## Selecting crystals that contain aluminium by Debye temperature

Among 10 crystals that contain aluminium, one with a Debye temperature of 199.4 K within 10.0 K is sought. PBEsol calculations in the unnamed plane-wave code treat one candidate at a time. The following values of mean nearest-neighbour distance come from earlier calculations on the candidates.

\begin{tabular}{lrr}
\hline
candidate & structure & mean nearest-neighbour distance (Å) \\
\hline
Al2CuAu & P3m1 & 2.5982 \\
AlIn4Sb5 & R3m & 2.7713 \\
AlIn2BP4 & Cm & 2.2194 \\
AlRh2W & P4/mmm & 2.6038 \\
Al2CuAg & Pmm2 & 2.6443 \\
Ta3AlRu2 & P4/mmm & 2.7337 \\
Al3Co2Ag & P4/mmm & 2.4999 \\
TiAl5Ru6 & Cmmm & 2.5747 \\
TaAlPt2 & P4/mmm & 2.6830 \\
Y3AlO & Pm-3m & 2.5307 \\
\hline
\end{tabular}

In earlier results for crystals that contain aluminium, those whose mean nearest-neighbour distance is larger mostly have a lower Debye temperature. The selection follows this rule, restricted to crystals that contain aluminium. The first candidate is AlRh2W, with a Debye temperature of 475.4 K. Too high: the search moves to a larger mean nearest-neighbour distance, choosing AlIn4Sb5 (2.7713 Å). The result is 206.4 K. This crystal is the one sought, and the search ends after two runs.